At which pressure does the elastic constant C12 of KF (rock salt) reach 32.85 GPa, within 1.00 GPa? PBEsol calculations in VASP answer this. No setting other than 0, 5, 10 and 15 GPa can be run.

A first calculation at 0 GPa yields 15.09 GPa. With the starting setting at one end of the range giving too low a value, all remaining candidates lie on one side. Running 5 GPa gives 22.58 GPa.

A straight line through the last two results points to roughly 11.9 GPa. We take 10 GPa, the nearest setting available, and get 30.00 GPa. Right direction, too small a step. The next run is further on, at 15 GPa, and gives 37.03 GPa. No setting reaches the target 32.85 GPa within the tolerance. The target lies between the results for the neighbouring settings 10 GPa and 15 GPa, and the closer one is 10 GPa with 30.00 GPa. Linear interpolation puts the target at about 12.0 GPa.